Task: tune the pressure until TaNb3S8 (Imm2) has a lattice parameter c of 5.7326 Å, within 0.0040 Å. All runs are rev-vdW-DF2 in VASP. The available settings are limited to 0, 1.5, 3 and 4.5 GPa, and the answer must be sought among these.

Run 1 at 0 GPa gives 5.7604 Å. The value so far is too high. Since pressure usually shortens the lattice parameters, the next run uses 3 GPa, which gives 5.7089 Å. A straight line through the last two runs hits the target at about 1.6 GPa. The nearest available setting is 1.5 GPa, which gives 5.7338 Å. Close enough to 5.7326 Å, so we're done.